We are looking for a crystal with a minimum direct gap of 1.218 eV, give or take 0.040 eV, among 10 crystals with the half-Heusler structure that contain antimony. Each candidate is calculated in turn with WC, using Elk. Before these calculations, all structures were relaxed with PBEsol.

Each candidate's mean atomic mass is already on hand and is given in the table below.

| candidate | mean atomic mass (u) |
|---|---|
| VFeSb | 76.18 |
| LiMgSb | 51.00 |
| ScPdSb | 91.05 |
| YPtSb | 135.25 |
| ZrCoSb | 90.64 |
| LuPdSb | 134.38 |
| LuNiSb | 118.47 |
| YNiSb | 89.79 |
| TiCoSb | 76.19 |
| ScNiSb | 75.14 |

The choice is steered by earlier results for crystals with the half-Heusler structure that contain antimony, in which mean atomic mass and minimum direct gap mostly move in opposite directions, a higher mean atomic mass going with a smaller minimum direct gap. The calculation for TiCoSb, the first candidate, gives 1.803 eV. That is too high, so a crystal with a higher mean atomic mass is next: LuNiSb, whose mean atomic mass is 118.47 u. It gives 1.218 eV. This crystal is the one sought, and the search ends.